Which of 9 films with (0001) faces has a surface energy of 1.24 J/m², within 0.08 J/m²? The surface energy is calculated with PBEsol in Quantum ESPRESSO, one candidate at a time. The candidates and their mean nearest-neighbour distances, known from earlier runs:

```
candidate      crystal structure    film  mean nearest-neighbour distance (Å)
Ge(0001)                     hcp   5.0 Å                               2.7928
SiO2(0001)                P3_121   5.5 Å                               1.5763
BaPb3(0001)                 R-3m  14.2 Å                               3.3654
Zr(0001)                     hcp  15.4 Å                               3.0718
GaInO3(0001)                 R-3  14.1 Å                               1.9858
TiCoO3(0001)                 R-3  13.8 Å                               1.8876
VSi2(0001)                P6_222   4.2 Å                               2.4261
Si3N4(0001)               P6_3/m   7.3 Å                               1.6809
Sr3CrN3(0001)             P6_3/m   5.2 Å                               2.0699
```

Earlier results for films with (0001) faces show that those with a larger mean nearest-neighbour distance mostly have a lower surface energy. Used this to choose the next candidate.

Run 1: Ge(0001), with a surface energy of 0.35 J/m².

That is below the target. Moved to a smaller mean nearest-neighbour distance with GaInO3(0001), at 1.9858 Å. Result: 1.19 J/m².

This crystal meets the target of 1.24 J/m². Search ended after two runs.